At what biaxial strain in the (001) plane does the band gap of PbO (P4/nmm) reach 1.83 eV, within 0.01 eV? Calculations with HSE06@PBE in GPAW 26.7.0 answer this. All crystal structures had been relaxed with PBE+D3(BJ) before these calculations. Runs are possible only at -1.5, -1, -0.5 and 0 %.

The first run, at 0 %, gives 1.98 eV.

The result is too high, and the first run sat at the edge of the range. So only one direction is left. Running -1 % gives 1.88 eV.

By a linear estimate, the target lies at about -1.50 %. The closest available setting is -1.5 %, and it gives 1.83 eV.

The target is 1.83 eV, and this result lies within the tolerance. We stop here.

The following table gathers the runs above in the order made.

| strain (%) | band gap (eV) |
|---|---|
| 0 | 1.98 |
| -1 | 1.88 |
| -1.5 | 1.83 |